**Ionisation energy among films that contain germanium**

We search 13 films that contain germanium for an ionisation energy of 6.245 eV, within 0.100 eV. The calculations use LDA in CP2K. One candidate is done at a time. Structures: relaxed first with PBEsol, a separate method.

Each candidate has a known band gap from earlier work. The values are these:

```
candidate,crystal structure,film,band gap (eV)
Si2Ge5C(11-20),P3m1,9.4 Å,0.3
SiGe3Sn2(11-20),P3m1,"8.4 Å, H-capped",1.0
PbGeO3(001),C2/m,13.4 Å,1.2
SiGe2C(11-20),P3m1,3.5 Å,0.4
Ge3N4(0001),P6_3/m,6.2 Å,1.2
SiGe4(100),C2/m,"11.5 Å, H-capped",0.9
ZnGeN2(010),P2_1/c,15.9 Å,1.6
Ge3SnTe2Se2(010),Cm,8.2 Å,0.6
SiGeN2O(001),P2_1,4.8 Å,2.6
ZnGeO3(11-20),R-3,7.5 Å,1.9
Si3Ge2Sn(11-20),P3m1,"4.0 Å, H-capped",2.1
Si3Ge4C(010),Cm,3.8 Å,0.5
HgGeS(11-20),–,"9 Å, Ge at the surface",0.4
```

For films that contain germanium, a larger band gap mostly goes with a higher ionisation energy. We use this to pick the next candidate.

The first candidate is HgGeS(11-20). Its ionisation energy comes out at 4.938 eV.

Too low. Next comes a crystal with a larger band gap, PbGeO3(001) (1.2 eV). Result: 5.720 eV.

From the last two results, a straight line gives a band gap of about 1.7 eV. The candidate ZnGeN2(010), at 1.6 eV, is nearest. It gives 6.182 eV.

This crystal matches the target 6.245 eV. The search stops after three runs.